The following question is considered: at which pressure is a density of 2.52 g/cm³ obtained for YH2F (P4/mmm), within 0.01 g/cm³? It is answered by calculations with PBEsol in GPAW. The settings open to calculation are restricted to 0, 1.5, 3 and 6 GPa.

The starting point is 0 GPa, for which 2.38 g/cm³ is found.

The value obtained so far is too low. Since pressure raises the density, the next run is made at 1.5 GPa, which gives 2.45 g/cm³.

If the last two runs are joined by a straight line, the target is reached at about 3.0 GPa. The nearest setting that can be used is 3 GPa, where the value is 2.52 g/cm³.

The deviation from the target of 2.52 g/cm³ is within the tolerance, so the search stops here, after three runs in all.

A summary of every run described so far is provided below, with the runs listed in the order in which they were made.

```
pressure (GPa)  density (g/cm³)
0                          2.38
1.5                        2.45
3                          2.52
```